### Crystals of space group Pnma: picking one by its electronic permittivity

We search 8 crystals of space group Pnma for an electronic permittivity of 2.325, within 0.100, calculating one candidate at a time with PBE in VASP. The table below collects the minimum direct gap of each candidate, as earlier calculations give it.

| candidate | minimum direct gap (eV) |
|---|---|
| BiSeCl | 1.64 |
| SrH2 | 3.84 |
| GeO2 | 2.83 |
| NaTaO3 | 2.62 |
| YAlO3 | 5.68 |
| Mg3PN | 1.61 |
| Li2HIO | 4.38 |
| SrF2 | 6.97 |

Among crystals of space group Pnma, a larger minimum direct gap mostly goes with a lower electronic permittivity, judging by earlier results. That guides our choice here.

We start with BiSeCl, and its electronic permittivity comes out at 6.113. Since we're above the target, we try YAlO3, with its larger minimum direct gap of 5.68 eV. It gives 4.113. Too high. We move to a larger minimum direct gap and take SrF2, whose minimum direct gap is 6.97 eV. It gives 2.368. Here we find it: this is the crystal we are after.